At what strain along [111] under uniaxial stress does the transverse strain of TaCo3 (Cu3Au type) reach 0.739 %, to within 0.070 %? We answer this with calculations using r2SCAN in VASP. We are restricted to the settings -3, -1.5, +1.5 and +3 %, since runs are possible at these and at no others.

The first run, at +3 %, gives -0.587 %.
As the current value is too low and a crystal that is stretched in one direction usually shrinks across it, the search moves to +1.5 %. This gives -0.307 %.
A linear estimate from the last two runs puts the target at roughly -4.1 %. The nearest setting we can use is -3 %, and there the result is 0.715 %.
The value is now close enough to 0.739 %, and no further runs are needed.